Which of 13 crystals of two elements has a transverse speed of sound of 2.852 km/s, within 0.100 km/s? The transverse speed of sound is calculated for one candidate at a time, with PBEsol in GPAW. Earlier calculations give the volume per atom for each candidate, as shown below.

| candidate | structure | volume per atom (Å³) |
|---|---|---|
| MgO | wurtzite | 11.893 |
| NbGe | rock salt | 17.549 |
| BAs | zinc blende | 13.620 |
| TiCu | Pnma | 13.979 |
| GeC | zinc blende | 12.001 |
| InN | rock salt | 12.494 |
| WMo | CsCl type | 15.495 |
| NiSe | zinc blende | 18.094 |
| Na3Bi | P6_3/mmc | 30.511 |
| HgPd | P4/mmm | 17.060 |
| Pd3Pt | Cu3Au type | 14.676 |
| Na3Sb | P6_3/mmc | 28.786 |
| WGe | WC type | 15.635 |

Earlier results for crystals of two elements show that those with a larger volume per atom mostly have a lower transverse speed of sound. This guides the choice of the next candidate.

The calculation for NbGe, the first candidate, yields 2.706 km/s.

The value is below the target, which points to a smaller volume per atom. Accordingly, WGe (volume per atom 15.635 Å³) is calculated and gives 2.799 km/s.

With this value the target of 2.852 km/s is met within the tolerance, and this crystal is taken as the one sought.